### Biaxial strain in the (0001) plane needed for a chosen band gap in YScAlN3 (P3m1)

Question: at which biaxial strain in the (0001) plane does the band gap of YScAlN3 (P3m1) reach 1.06 eV, within 0.01 eV? We answer this with G0W0@PBE calculations in VASP 6.6.1. Structure relaxation was done separately, with PBEsol. Runs can be done at 0, +0.5, +1 and +1.5 % and nowhere else. Any answer has to come from one of these settings.

The first run, at 0 %, gives 1.03 eV. Run one sat at the edge of the available settings. The value it gave was too low. So the search can only move one way from here. Next up is +1 %, which gives 1.08 eV. A linear estimate from the last two points puts the target near +0.60 %. We run +0.5 %, the closest setting. It gives 1.06 eV. This meets the target. At +0.5 %, the value is 1.06 eV, after three runs in total.

The runs above are summed up in the next table. Rows follow the order of the runs.

```
strain (%)  band gap (eV)
0                    1.03
1                    1.08
0.5                  1.06
```